**Finding a crystal with a given minimum direct gap among crystals of space group P-3m1**

The question is this. Which of 12 crystals of space group P-3m1 has a minimum direct gap of 1.004 eV, within 0.060 eV? The minimum direct gap is calculated for one candidate at a time, with rev-vdW-DF2 in VASP 6.6.1.

Each candidate's volume per atom is available from earlier calculations. These values appear in the table that follows.

| candidate | volume per atom (Å³) |
|---|---|
| HC | 6.38 |
| HfPtSe2S2 | 22.20 |
| TiSb2O6F2 | 14.16 |
| TiP2O6F2 | 12.84 |
| TiAs2O6F2 | 14.15 |
| Ga2Ge2O5 | 11.89 |
| TiN2O6F2 | 10.93 |
| Ga2Cd2O5 | 11.87 |
| Sc2GeSb2S7 | 22.36 |
| MgPb2S3 | 23.39 |
| SnBi4Te7 | 34.30 |
| AlBN2 | 12.39 |

Earlier results for crystals of space group P-3m1 show a pattern. Those with a larger volume per atom mostly have a smaller minimum direct gap. This guides the choice of candidates.

A first calculation, for MgPb2S3, gives a minimum direct gap of 0.852 eV. The value is too low. A smaller volume per atom is called for, so HfPtSe2S2 comes next (22.20 Å³). The result is 0.946 eV. This crystal meets the requirement, and the search ends.